# Search over thickness of a film with (100) faces for a chosen minimum direct gap of SnO2 (rutile)

Target for SnO2 (rutile): a minimum direct gap of 3.37 eV, within 0.02 eV. I vary the thickness of a film with (100) faces and calculate each setting with HSE06@PBE in GPAW. I did not relax the structures with the method used for these numbers. They were relaxed with PBEsol first. The settings available to me are 4.8, 7.2, 9.5 and 11.9 Å, and no others.

Run 1, at 9.5 Å, gives 3.23 eV. That is too low, and one run does not tell me which way to move, so I try 4.8 Å next. It gives 3.49 eV. With the target between the values at 4.8 Å and 9.5 Å, I pick 7.2 Å between them. It gives 3.37 eV. This is close enough to 3.37 eV, and the search ends.